Which of these 9 crystals that contain ruthenium reaches a band gap of 1.0 eV (within 0.1 eV)? We check one candidate after another with HSEsol calculations in VASP. Before these calculations, all structures were relaxed with PBEsol.

For each candidate the mean atomic mass is already available:

```
candidate          mean atomic mass (u)
RuSe2 (Pnnm)                         86
Sr2TiRuO6 (I4/m)                     42
KRu2BiO6 (P4/mmm)                    55
RuTe2 (Pnnm)                        119
Ru3OsSb8 (C2/m)                     122
Ru4Si3Ge (R3)                        70
Sr2HfRuO6 (I4/m)                     55
Ru3OsP8 (C2/m)                       62
KLaRu2O6 (P4/mmm)                    48
```

To choose among the candidates, we lean on earlier results for crystals that contain ruthenium. In those, a higher mean atomic mass mostly came with a larger band gap.

We start with Sr2HfRuO6, which gives 0.0 eV.

Since that falls short, we go for a higher mean atomic mass. RuTe2, with a mean atomic mass of 119 u, gives 1.0 eV.

The result falls inside the tolerance, so this crystal is the one we were after.